In this part we want to find which of 9 crystals of two elements has a Debye temperature of 574.5 K, within 20.0 K. The Debye temperature is calculated for one candidate at a time with PET-OMat-S in UPET 0.3.1.

Here is the mean atomic mass of each candidate, which is known before the search starts.

```
candidate    structure  mean atomic mass (u)
MnFe2            P-3m1                    56
Al3Co       Cu3Au type                    35
Ti5Co             R-3m                    50
RuS2              Pa-3                    55
RuSe2             Pa-3                    86
Cu3Pb             Pmmn                    99
Si5Pb             C2/m                    58
RuO2              Pa-3                    44
CuI        zinc blende                    95
```

Previous results for crystals of two elements suggest that the mean atomic mass and the Debye temperature tend to move in opposite directions: a higher mean atomic mass mostly means a lower Debye temperature. We let this guide our choice.

For CuI, our first candidate, we get a Debye temperature of 160.6 K. Since this is too low, the next candidate should have a lower mean atomic mass. We chose RuO2 (44 u) and got 671.2 K. From a straight line through the last two results, the target lies at a mean atomic mass of about 54 u. The nearest candidate left is RuS2, with 55 u, giving 575.5 K. This crystal fits the target of 574.5 K, and the search ends after three runs.